Using VASP with LDA, we determined which pressure brings the lattice parameter c of Ta3Al3N8 (P-6) to 3.23 Å, allowing a deviation of 0.01 Å. Runs are available at 0, 5, 10 and 15 GPa and at no other settings.

A calculation at 0 GPa gives a value of 3.25 Å.

The value obtained so far is too high. Since pressure usually shortens the lattice parameters, the next run was made at 10 GPa, which gives 3.21 Å.

A straight line through the last two runs reaches the target at about 5.0 GPa. The nearest available setting is 5 GPa, which gives 3.23 Å.

With the target of 3.23 Å now matched within the tolerance, the search ends after three runs.